This study seeks the biaxial strain in the (001) plane that brings the density of MnCo2Si (Heusler) to 7.71 g/cm³, within 0.01 g/cm³, by means of PBEsol calculations with VASP 6.6.1. In the present work, only the settings -1.6, -0.8, 0, +0.8 and +1.6 % were accessible to calculation.

The first run, at 0 %, gives 7.76 g/cm³. The current value is too high. As stretching a crystal usually lowers its density, the appropriate next setting is +1.6 %, for which the calculation returned 7.65 g/cm³. A linear estimate from the last two runs gives about +0.73 %. The nearest setting that can be used is +0.8 %, yielding 7.71 g/cm³. The result agrees with the target of 7.71 g/cm³ within the tolerance, which concludes the search.